For HfTiO4 (C2/m), we searched for the strain along [010] under uniaxial stress yielding a minimum direct gap of 2.920 eV within 0.006 eV, with each run calculated at the PBE level in SIESTA 5.4.2. Runs can be carried out only at -1.5, 0, +1.5 and +3 %, with no intermediate settings.

A first calculation at +3 % gives a value of 2.844 eV.

With the first run placed at one end of the range of settings and its result too low, all remaining candidates lie on a single side. Among them, +1.5 % comes next, and it gives 2.880 eV.

A straight line through the last two runs reaches the target at about -0.2 %. The nearest available setting is 0 %, which gives 2.922 eV.

This agrees with the target of 2.920 eV within the tolerance, and the search therefore ends here.